Volume per atom of TaWN2 (P-6m2) as a function of biaxial strain in the (0001) plane

This part of the data set records a search for the biaxial strain in the (0001) plane that brings the volume per atom of TaWN2 (P-6m2) to 9.994 Å³, to within 0.030 Å³, using calculations with PBEsol in VASP 6.6.1. Calculations in this data set can be run only at -3.6, -2.4, -1.2 and 0 %, and no intermediate settings are available.

A first calculation at -3.6 % returns 9.828 Å³.

The value so far was too low, and since stretching a crystal usually gives it more volume, the search moved to -2.4 %, which gave 10.005 Å³. That result lies close enough to the target of 9.994 Å³, and no further runs were needed.